### Dependence of the formation energy of AlMo3 (Immm) on share of Mo replaced by W

We sought the share of Mo replaced by W at which the formation energy of AlMo3 (Immm) reaches -0.07 eV/atom within 0.01 eV/atom, using PBE calculations in VASP. Calculations are available only at the following settings: 0, 33.3, 66.7 and 100 %.

At 66.7 %, the calculation gives 0.00 eV/atom.

This is too high, and since the direction of change is not yet known, a second run was made at 100 %. It gives 0.04 eV/atom.

A straight line through the last two runs reaches the target at about 8 %. The nearest available setting, 0 %, gives -0.10 eV/atom.

From a linear estimate based on the last two runs, the target should be reached near 21 %. The run at 33.3 %, the nearest available setting, gives -0.06 eV/atom.

The tolerance is thus satisfied, and the search terminates after four runs.